This section determines the share of Lu replaced by La for which CsLuS2 (R-3m) attains a mean nearest-neighbour distance of 2.907 Å, to within 0.006 Å, using r2SCAN calculations in the unnamed plane-wave code. Only the settings 0, 33.3, 66.7 and 100 % are available for the runs.

As a starting point, a run at 66.7 % yields 2.960 Å. This is too high, and a single run does not show which way the setting should move, so a second run is made at 33.3 %. It gives 2.920 Å.

The last step went in the right direction but not far enough, so the next run is made further on, at 0 %. It gives 2.905 Å. This is close enough to the target to end the search, which took three runs in total.